Goal: find the biaxial strain in the (001) plane at which the volume per atom of KBaZrNbO6 (F-43m) is 13.246 Å³, give or take 0.030 Å³. The calculations are done with LDA in SIESTA. Only a fixed set of settings is available for runs, namely -0.8, 0, +0.8 and +1.6 %.

Our first run is at 0 %, with a result of 13.398 Å³. So far the result is too high. The physics helps here: stretching a crystal usually gives it more volume. Following that, we go to −0.8 %, which gives 13.229 Å³. This falls inside the tolerance, so the search is finished.